The task is to find the share of Ge replaced by Si at which Ge (diamond) has a maximum zone-centre vibration frequency of 519.53 cm⁻¹. A deviation of 5.00 cm⁻¹ is allowed. Each run is a calculation with r2SCAN, done in the unnamed code. Only the following settings can be computed: 0, 37.5, 62.5, 87.5 and 100 %.

First, a run at 0 %. This gives 295.81 cm⁻¹. Since the first run sits at the end of the range and gives a value that is too low, only one direction is open. We try 37.5 %. This gives 408.13 cm⁻¹. Right direction, not far enough. Next is 62.5 %, which gives 473.26 cm⁻¹. A straight line through the last two runs reaches the target at about 80 %. The nearest setting available is 87.5 %. It gives 506.58 cm⁻¹. The last two runs define a straight line. On it, the target lies at roughly 97 %. The closest setting we can use is 100 %, which gives 518.11 cm⁻¹. This meets the target of 519.53 cm⁻¹ within the tolerance. The search took five runs.

The next table sums up every run described above. The order is the order of the runs.

```json
[
  {"share replaced (%)": 0, "max. vibration at Γ (cm⁻¹)": 295.81},
  {"share replaced (%)": 37.5, "max. vibration at Γ (cm⁻¹)": 408.13},
  {"share replaced (%)": 62.5, "max. vibration at Γ (cm⁻¹)": 473.26},
  {"share replaced (%)": 87.5, "max. vibration at Γ (cm⁻¹)": 506.58},
  {"share replaced (%)": 100, "max. vibration at Γ (cm⁻¹)": 518.11}
]
```